The search concerns ZrO2 (P4_2/nmc) and asks which share of Zr replaced by Ag brings its gap between filled and empty levels to 0.16 eV, within 0.04 eV. The answer is obtained from PBEsol calculations in VASP. Calculations are available only at 0, 6.25, 12.5 and 25 %.

The first run, at 25 %, gives 0.00 eV. A value that is too low at the very edge of the range leaves only one direction open. Accordingly, 12.5 % is tried next, with a result of 0.14 eV. This is within the tolerance of the target, and the search ends here.